I looked for the biaxial strain in the (100) plane at which KSbSe2 (P2/c) has a mean nearest-neighbour distance of 2.7523 Å, allowing 0.0020 Å either way, and used PET-MAD-S 1.6 in UPET 0.3.1 for every run. The settings are limited to -4.5, -3, -1.5 and 0 %, so any run has to use one of them.

My first run was at −4.5 %. It gave 2.7308 Å. At this point the result was too low. It is known that stretching a crystal usually moves its atoms apart, and that told me which side to search on. The next setting was −1.5 %, with a result of 2.7483 Å.

The value moved the right way, not far enough. At 0 %, further on, I got 2.7566 Å. This search ended without a match. −1.5 % and 0 % are next to each other among the available settings, and their results enclose 2.7523 Å, yet both fall outside the tolerance. I record −1.5 % as the closest, with 2.7483 Å. Interpolating linearly between them puts the target at about −0.8 %.